At which pressure does the density of Zn3CuGe2O6 (P4mm) reach 5.133 g/cm³, within 0.020 g/cm³? I answer this with rev-vdW-DF2 calculations in VASP. Only the following settings can be used for a run: 0, 1.5, 3 and 6 GPa.

The first run, at 0 GPa, gives 5.009 g/cm³. The value so far is too low. Since pressure raises the density, I moved to 3 GPa, which gave 5.252 g/cm³.

A linear estimate from the last two runs puts the target near 1.5 GPa, so I run at 1.5 GPa, the closest setting available. It gives 5.144 g/cm³. This result is close enough to the target of 5.133 g/cm³, and I end the search after three runs.

For reference, here are all the runs from this workflow in the order in which they were carried out.

| pressure (GPa) | density (g/cm³) |
|---|---|
| 0 | 5.009 |
| 3 | 5.252 |
| 1.5 | 5.144 |